Screening cadmium-doped crystals by their change in volume per atom

Here 12 cadmium-doped crystals are checked one at a time for a change in volume per atom of 1.369 %, to within 0.100 %, using MACE-MPA-0+D3(BJ) in MACE. From earlier calculations, we already know the distance to the site's neighbours of every candidate. The table lists them.

```
candidate,crystal structure,defect,mean distance to neighbours (Å)
Sb2SeSI2,Pmn2_1,"Cd-doped, cell of 24 atoms",2.714
AlIn5P6,Pm,"Cd-doped, cell of 24 atoms",2.547
ScGaN2,R-3m,"Cd-doped, cell of 28 atoms",2.318
SrAl4O7,C2/c,"Cd-doped, cell of 48 atoms",2.158
As2S3,P2_1/c,"Cd-doped, cell of 40 atoms",2.570
NaLi4F5,I4/mmm,"Cd-doped, cell of 50 atoms",2.218
ScGaO3,R3c,"Cd-doped, cell of 40 atoms",2.287
TaBO4,I4_1/amd,"Cd-doped, cell of 36 atoms",2.154
Sc3AlGa2N6,P3m1,"Cd-doped, cell of 36 atoms",2.305
GaAlP2,P3m1,"Cd-doped, cell of 36 atoms",2.523
GaIn2Se3,P1,"Cd-doped, cell of 36 atoms",2.697
AlGaInP3,P3m1,"Cd-doped, cell of 36 atoms",2.563
```

The choice is guided by earlier results for cadmium-doped crystals. There, crystals with a larger distance to the site's neighbours mostly had a smaller change in volume per atom.

The first candidate is Cd-doped ScGaN2. Its change in volume per atom comes out at 2.912 %. Since the result is too high, we turn to Cd-doped GaAlP2, which has a larger distance to the site's neighbours (2.523 Å). It gives 1.410 %. That matches 1.369 % within the tolerance, so this is our crystal.